Strain along [11-20] under uniaxial stress required for a target density of YB2 (P6/mmm)

Calculations with PET-MAD-S 1.6 in UPET 0.3.1 determine the strain along [11-20] under uniaxial stress at which the density of YB2 (P6/mmm) comes to 5.036 g/cm³, within 0.006 g/cm³. Settings other than -3, -2, -1 and 0 % are not available.

At 0 %, the first result is 4.998 g/cm³.
The value so far is too low. Since stretching a crystal usually lowers its density, the next setting is −2 %, which gives 5.074 g/cm³.
By a straight line through the last two results, the target lies at about −1.0 %. Run at the nearest setting, −1 %: 5.035 g/cm³.
The target 5.036 g/cm³ is met within the tolerance, which ends the search after three runs.